**Selecting from crystals of three elements by band gap**

Our task is to find, among 11 crystals of three elements, a crystal with a band gap of 0.551 eV, within 0.100 eV. Each candidate is calculated in turn with r2SCAN, using GPAW. The following table summarises the formation energy for all candidates, as obtained in earlier calculations.

```
candidate	structure	formation energy (eV/atom)
Nb3Al3C4	P3m1	0.01
ZrHfN2	P3m1	-1.93
Ga6SbAs5	P31m	-0.40
Ta2MoC3	C2/m	-0.46
Nb2Pd3S8	Pbam	-0.85
VFeO4	Cmcm	-2.12
Sr2ICl3	P-6m2	-2.43
In2AsP	Ima2	-0.39
Ca4CI4	I4/mmm	-1.20
LiHS	Pmc2_1	-0.88
Cr2AlC	P6_3/mmc	-0.08
```

For crystals of three elements, earlier results suggest that the formation energy and the band gap tend to move in opposite directions: a higher formation energy mostly comes with a smaller band gap. This helps us choose among the candidates.

1. The first candidate is Nb3Al3C4, and the calculation gives a band gap of 0.000 eV.
2. As the last result is too low, we pick Ga6SbAs5, whose formation energy of -0.40 eV/atom is lower, and find 0.606 eV.

This crystal thus meets the target of 0.551 eV within the tolerance, and the search is complete after two runs.